Goal: a formation energy of -0.7470 eV/atom, within 0.0900 eV/atom. Candidates: 11 crystals of space group Cm. Method: PBE in Quantum ESPRESSO 7.5, one candidate per run. Each candidate's mean nearest-neighbour distance has been calculated before. The values are listed below.

| candidate | mean nearest-neighbour distance (Å) |
|---|---|
| HfTi5CN5 | 2.111 |
| BaPbSO5 | 1.817 |
| Sc3InO6 | 2.055 |
| ZnCdHgTe3 | 2.745 |
| In2GeSnO7 | 1.907 |
| Zr2HfMoC4 | 2.264 |
| MgZnSi2O6 | 1.773 |
| Sc3Zn2GaO8 | 1.999 |
| Ga5AsP4 | 2.393 |
| Sc2AlGaIn2N6 | 2.004 |
| Mg3ZnCdO5 | 2.011 |

We use a trend from earlier results. In crystals of space group Cm, the formation energy is mostly higher when the mean nearest-neighbour distance is larger.

We calculate Ga5AsP4 first. It gives -0.4113 eV/atom. Since the result is too high, we choose a crystal with a smaller mean nearest-neighbour distance. This is Zr2HfMoC4, at 2.264 Å. Its result is -0.7031 eV/atom. This is the crystal we wanted. It took two runs.